**Locating a target mean nearest-neighbour distance among crystals of space group R3m that contain sulfur**

Using r2SCAN in VASP 6.6.1, candidates from 9 crystals of space group R3m that contain sulfur are calculated one after another to find a mean nearest-neighbour distance of 2.151 Å, within 0.020 Å. Each candidate's mean atomic mass, known beforehand, appears in the table below.

| candidate | mean atomic mass (u) |
|---|---|
| Zn8Se5S3 | 63 |
| AlCuS2 | 39 |
| CdS | 72 |
| CdHgTeS | 118 |
| KTaS3 | 63 |
| Cd5Se2S3 | 82 |
| ZnBeS2 | 35 |
| VCu3Se3S | 64 |
| SnPbSeS | 109 |

The choice draws on earlier results for crystals of space group R3m that contain sulfur: those with a higher mean atomic mass mostly show a larger mean nearest-neighbour distance.

1. For AlCuS2, the first candidate, the mean nearest-neighbour distance comes out as 2.226 Å.
2. With the result too high, ZnBeS2 is chosen for its lower mean atomic mass of 35 u. It yields 2.163 Å.

That value lies close enough to 2.151 Å, and this crystal ends the search after two runs.